**Finding the strain along a shortest lattice vector under uniaxial stress that gives Mo2Se3S (single layer) a chosen minimum direct gap**

We want to know at which strain along a shortest lattice vector under uniaxial stress the minimum direct gap of Mo2Se3S (single layer) comes to 1.27 eV, allowing a deviation of 0.01 eV. Calculations with GFN1-xTB in tblite give the answer. Calculations are available at 0, +1, +2 and +4 % and at no other settings.

At 0 %, the first run gives a value of 1.34 eV. The first run was made at an extreme setting, and the result was above the target. This leaves settings on one side only. We therefore try +1 % next and obtain 1.30 eV. From the last two runs, a linear estimate gives about +1.8 %. The run at +2 %, the nearest setting available, yields 1.25 eV. Neither +1 % nor +2 % gives a result within the tolerance, although 1.27 eV lies between their results and no setting exists between them. Of the two, +2 % is closer, with 1.25 eV. If we draw a straight line between the two results, it meets the target at about +1.6 %.